Using PET-MAD-S 1.6 in UPET, we calculate the distance to the site's neighbours of TiSi2 (Fddd) at several values of the share of Ti replaced by Hf until it reaches 2.7421 Å, within 0.0030 Å. Calculations are available only at 0, 8.33, 12.5 and 25 %, so the answer has to be chosen from among these settings.

The first run, at 8.33 %, gives 2.7273 Å. This is too low, and with a single run it is not clear which way to go, so a second run is made at 0 %. It gives 2.6635 Å. The last step went the wrong way, so the next run is at 25 %, on the other side. It gives 2.7418 Å. This meets the target of 2.7421 Å within the tolerance, which ends the search.